We search 11 crystals of space group Cc for a band gap of 3.0 eV, within 0.1 eV, calculating one candidate at a time with HSE06@PBE in GPAW. The calculations use crystal structures that had already been relaxed with another method, PBE. The following list gives the known mean atomic mass for all candidates.

| candidate | mean atomic mass (u) |
|---|---|
| Au2PbS3 | 116 |
| BiSbS3 | 85 |
| BiPO5 | 46 |
| MgZn2O3 | 34 |
| GeSe4C | 67 |
| SbPO5 | 33 |
| AlGaSe3 | 67 |
| SrAgAsS3 | 61 |
| Au2SiS3 | 86 |
| BaSeS | 83 |
| AsPO5 | 27 |

Since earlier results for crystals of space group Cc show that a higher mean atomic mass mostly comes with a smaller band gap, we choose the next candidate with this in mind.

The first candidate is BaSeS, whose band gap comes out at 2.0 eV.

Since the result is below the target, we turn to a crystal with a lower mean atomic mass, namely SrAgAsS3 (61 u). It gives 3.0 eV.

The search is thus finished after two runs, since this crystal is the one we set out to find.